At what strain along [001] under uniaxial stress does MgCr2O4 (Cmcm) reach a volume per atom of 9.599 Å³, to within 0.005 Å³? To find out, we run rigid-ion Morse calculations in LAMMPS 22 Jul 2025 at several settings. The settings available for a run are -1, -0.5, 0, +0.5 and +1 %, and nothing in between.

The first run, at +0.5 %, gives 9.570 Å³. So far the value is too low, and stretching a crystal usually gives it more volume. That points to +1 % as the next setting, and it gives 9.597 Å³. The result falls within the tolerance, which completes the search.